At which biaxial strain in the (0001) plane does the mean nearest-neighbour distance of Ge2BiSb3Te8 (R3m) come to 3.0186 Å, within a tolerance of 0.0010 Å? Calculations with PBE, carried out in VASP 6.6.1, are used to answer this. Runs were possible at -1, -0.5, 0, +0.5 and +1 % only, and the discussion below is confined to these settings.

At 0 %, the initial calculation yields a value of 3.0243 Å. At -1 %, the calculation gives 3.0135 Å. This setting was selected because the preceding value was too high and because stretching a crystal usually moves its atoms apart. Linear estimation from the two latest runs suggests a setting of about -0.53 %. The nearest available choice, -0.5 %, is calculated next and yields 3.0188 Å. This is sufficiently close to the target value of 3.0186 Å, and the search ends here.